For GaCuPCl (I2_12_12_1), the biaxial strain in the (001) plane is sought at which the minimum direct gap equals 0.821 eV to within 0.005 eV. The runs were made in CP2K with PBE. Runs are possible at -1.5, -1, -0.5 and 0 % and at no other settings.

A first run was made at -1.5 %, giving 0.791 eV. As the value from the first run, made at the edge of the available settings, was too low, only settings on one side are left to be considered. The run with -1 % gives 0.822 eV. The tolerance is met, so the search is ended here. By interpolation between the runs, a value of exactly 0.821 eV is expected at about -1.016 %.